The task is to find the biaxial strain in the (0001) plane that brings the minimum direct gap of Al2O3 (R-3c) to 7.586 eV, within 0.030 eV. Each run is an r2SCAN calculation in VASP. Only the settings -3, -2, -1 and 0 % are open to us.

At 0 %, the first run yields 7.193 eV.

The first run used an extreme setting. Its value is too low. Only settings on one side remain. The next run uses -1 %. It gives 7.427 eV.

A linear estimate from the last two runs points to about -1.7 %. The closest setting we can use is -2 %. The result there is 7.601 eV.

The target was 7.586 eV. This result lies within the tolerance, so we stop after three runs.